The aim was to find the biaxial strain in the (10-10) plane for which the density of NiPd (WC type) equals 10.49 g/cm³ within 0.01 g/cm³. All runs used PBEsol in GPAW. Calculations are available only at the following settings: 0, +0.75, +1.5 and +2.25 %.

An initial calculation at 0 % yields 10.71 g/cm³.
It is known that stretching a crystal usually lowers its density. As the value so far was too high, the search moved to +0.75 %, where the result was 10.64 g/cm³.
Drawing a straight line through the two most recent runs gives an estimate of about +2.36 %. The nearest setting available is +2.25 %, which yields 10.48 g/cm³.
This agrees with the target of 10.49 g/cm³ within the tolerance, and the search ends after three runs.